We search 10 crystals that contain phosphorus for one with an effective electron mass of 0.251 mₑ, within 0.010 mₑ. Each candidate is calculated separately with PBE in GPAW 26.7.0. The relaxed structures come from PBEsol.

Earlier calculations provide the following values of band gap for the candidates.

| candidate | structure | band gap (eV) |
|---|---|---|
| Ga3In3As2P4 | Cm | 0.43 |
| AlIn2AsP2 | I-4m2 | 0.94 |
| AlGa7As6P2 | Cm | 0.90 |
| ZnSiP2 | I-42d | 1.28 |
| Al3GaInBP6 | Cm | 0.53 |
| Mg2PBr | P-6m2 | 0.74 |
| AlGa2InP4 | Amm2 | 1.18 |
| Li4SiPCN3 | Amm2 | 1.48 |
| Al2In3SbP4 | Cm | 0.84 |
| AlGa10InAs2P10 | P1 | 0.57 |

Earlier results show a trend for crystals that contain phosphorus. A larger band gap usually comes with a larger effective electron mass. We choose candidates with this in mind. We calculate Ga3In3As2P4 first and get 0.053 mₑ. Since the result is too low, the next candidate has a larger band gap: Al2In3SbP4, at 0.84 eV, giving 0.099 mₑ. Below target. AlGa2InP4 has a larger band gap, 1.18 eV, and gives 0.251 mₑ. This crystal is the one we were looking for.